Screening films with (010) faces for minimum direct gap

Among 12 films with (010) faces, which has a minimum direct gap of 2.38 eV, within 0.10 eV? We calculate the minimum direct gap for one candidate after another with HSE06 in VASP 6.6.1. From earlier calculations, the candidates have the following mean nearest-neighbour distance:

```json
[
  {"candidate": "SiGeN2O(010)", "crystal structure": "Cc", "film": "5.6 Å", "mean nearest-neighbour distance (Å)": 1.662},
  {"candidate": "AlGa2As2P(010)", "crystal structure": "Imm2", "film": "17.8 Å", "mean nearest-neighbour distance (Å)": 2.393},
  {"candidate": "ZnInAgTe3(010)", "crystal structure": "Cm", "film": "4.5 Å", "mean nearest-neighbour distance (Å)": 2.643},
  {"candidate": "InAlN2(010)", "crystal structure": "Pna2_1", "film": "6.6 Å", "mean nearest-neighbour distance (Å)": 1.890},
  {"candidate": "Cu2SiSeS2(010)", "crystal structure": "Imm2", "film": "16.5 Å", "mean nearest-neighbour distance (Å)": 2.194},
  {"candidate": "Al4GaAsP4(010)", "crystal structure": "Cm", "film": "7.8 Å", "mean nearest-neighbour distance (Å)": 2.340},
  {"candidate": "KTlO(010)", "crystal structure": "C2/m", "film": "5.4 Å", "mean nearest-neighbour distance (Å)": 2.331},
  {"candidate": "Al2BAs3(010)", "crystal structure": "Imm2", "film": "11.4 Å", "mean nearest-neighbour distance (Å)": 2.223},
  {"candidate": "CaAl2O4(010)", "crystal structure": "P2_1/m", "film": "5.7 Å", "mean nearest-neighbour distance (Å)": 1.924},
  {"candidate": "Al3Ga3Sb2As3P(010)", "crystal structure": "Cm", "film": "18.4 Å", "mean nearest-neighbour distance (Å)": 2.450},
  {"candidate": "Al4Sb2AsP(010)", "crystal structure": "Cm", "film": "6.2 Å", "mean nearest-neighbour distance (Å)": 2.448},
  {"candidate": "NbAlO4(010)", "crystal structure": "P2_12_12", "film": "7.4 Å", "mean nearest-neighbour distance (Å)": 1.856}
]
```

Among films with (010) faces, a larger mean nearest-neighbour distance mostly goes with a smaller minimum direct gap, according to earlier results. The search uses this rule. The first run concerns CaAl2O4(010) and gives 5.19 eV. The result exceeds the target. We therefore choose ZnInAgTe3(010), whose mean nearest-neighbour distance is larger (2.643 Å), and obtain 2.32 eV. This is the required crystal. The search took two runs.